Screening crystals of space group F-43m by mean nearest-neighbour distance

I searched 12 crystals of space group F-43m for a mean nearest-neighbour distance of 1.947 Å, allowing 0.040 Å. The calculations were made with rSCAN in GPAW, one candidate after another.

For all candidates the mean atomic mass was already available, as follows:

```
candidate	mean atomic mass (u)
Mg4SiSnO8	27
Mg2CuGe	46
Mg2AgGe	57
LiMg2Ge	32
Li2AlPt	59
Li6AsClO5	18
Li2AlRh	36
Cd4SiSnO8	52
Mg2AuGe	80
TiGeO4	31
BaCaScTaO6	50
Li2AlAg	37
```

To choose the next candidate, I relied on earlier results for crystals of space group F-43m: those with a higher mean atomic mass mostly show a larger mean nearest-neighbour distance. For Mg2CuGe, the first candidate, the result was 2.809 Å. The result being too high, the next candidate was Li6AsClO5, which has a lower mean atomic mass (18 u). It gave 1.931 Å. This is the crystal I was looking for, so the search ends here.